# Determination of the pressure at which Zn4Te2SeS (Amm2) attains a specified lattice parameter b

For Zn4Te2SeS (Amm2), the pressure is to be found at which the lattice parameter b equals 8.116 Å within 0.010 Å. Runs are made with PBEsol in VASP. The available settings are restricted to 0, 2, 4 and 6 GPa.

The first run, at 0 GPa, gives 8.202 Å.

So far the value is too high. It is known that pressure usually shortens the lattice parameters, and the search is therefore moved to 2 GPa, where 8.120 Å results. The target of 8.116 Å is thus reached within the tolerance, and the search ends here.